The search is among 11 crystals of space group P-3m1. The target is a longitudinal speed of sound of 5.528 km/s, within 0.200 km/s. Calculations are made singly, with PBE in VASP.

For each candidate, mean nearest-neighbour distance has already been calculated. The results are given in the table.

```
candidate,mean nearest-neighbour distance (Å)
CsTlBr2,3.491
MgCd2Se2S,2.766
Sc3Cu2Ru,2.775
BaMg2Bi2,3.105
Sc2GaN3,2.210
BaMg2As2,2.852
Cs2TiF6,2.188
BeAl2Ni3,2.400
CaMg2As2,2.748
BaMg2Sb2,3.046
CsTlI2,3.685
```

For crystals of space group P-3m1, earlier results indicate that a larger mean nearest-neighbour distance mostly goes with a lower longitudinal speed of sound. The candidates are chosen with this in mind.

The first choice is CsTlI2, with a result of 1.875 km/s. Too low a value is found. Next comes MgCd2Se2S, whose mean nearest-neighbour distance is smaller, at 2.766 Å. The result is 4.421 km/s. The target is placed at a mean nearest-neighbour distance of about 2.366 Å by a straight line. The nearest candidate left is BeAl2Ni3, with 2.400 Å. It gives 6.376 km/s. This is too high. So a crystal with a larger mean nearest-neighbour distance is taken next: CaMg2As2, with 2.748 Å. It gives 5.418 km/s. This crystal meets the requirement. The search is finished after four runs.